The goal is a mean nearest-neighbour distance of 2.379 Å for Hg3SeS2 (Cm), within 0.003 Å, by adjusting the share of Hg replaced by Zn. The runs below were done with Stillinger-Weber in LAMMPS. Only the following settings can be run: 0, 33.3, 50, 83.3 and 100 %.

I started at 33.3 %, which gives 2.441 Å. That is too high, and from one run alone it is not clear which way to go, so a second run is made at 50 %. It gives 2.423 Å.

A linear estimate based on the last two runs suggests 91 %. The closest setting is 83.3 %, and the calculation there gives 2.385 Å. Still short of the target, though moving the right way, so I continued to 100 %, which gives 2.372 Å. No setting hits the target. The target of 2.379 Å lies between the results for 83.3 % and 100 %, which are neighbouring settings, but neither result is within tolerance. The closest is 83.3 %, with 2.385 Å. A straight line between the two results reaches the target at about 91 %.

For reference, the table below lists every run from above in the order they were run.

| share replaced (%) | mean nearest-neighbour distance (Å) |
|---|---|
| 33.3 | 2.441 |
| 50 | 2.423 |
| 83.3 | 2.385 |
| 100 | 2.372 |